Using PET-OMAD-S in UPET, we vary the share of In replaced by Al for InP (zinc blende) until its density comes to 4.7 g/cm³, within 0.1 g/cm³. The set of possible settings is limited to 0, 25, 50, 75 and 100 %.

The search begins with a run at 25 %, which gives 4.3 g/cm³. This is too low, and one run does not tell us which way to go. A second run at 75 % gives 3.1 g/cm³. From the last two runs, a linear estimate places the target at about 8 %. At 0 %, the nearest available setting, we obtain 4.8 g/cm³. This is within the tolerance, so the search ends here.